Which of 13 crystals that contain niobium has a density of states near the Fermi level of 0.39 states/eV per atom, to within 0.04 states/eV per atom? To answer this, candidates are calculated one after another with LDA, using SIESTA. The candidates and their volumes per atom, as known from earlier calculations, are summarised below.

```
candidate,volume per atom (Å³)
NbS2 (R3m),18.01
NbCrO4 (Cmmm),10.36
NbAlC2 (P4/mmm),10.26
Hf2Nb2MoC5 (R-3m),11.12
ScNbGa2 (Pmmm),16.39
TaNbC2 (Pmm2),11.13
TaNb2N3 (P-6m2),10.48
NbCrS4 (Cmmm),17.79
TiNbC2 (R-3m),10.35
NbFeB (P-62m),10.52
NbPbO3 (cubic perovskite),12.97
Nb6AlBi (Pm-3),17.69
HfNb3 (P-6m2),18.33
```

Among crystals that contain niobium, earlier results indicate that a larger volume per atom mostly goes with a higher density of states near the Fermi level. The selection of candidates is guided accordingly.

The search started from TaNb2N3, for which the calculated density of states near the Fermi level is 0.10 states/eV per atom. As the value is too low, the search moved to a larger volume per atom, taking NbPbO3 (12.97 Å³). The outcome was 0.39 states/eV per atom. This crystal meets the requirement, and the search is accordingly closed.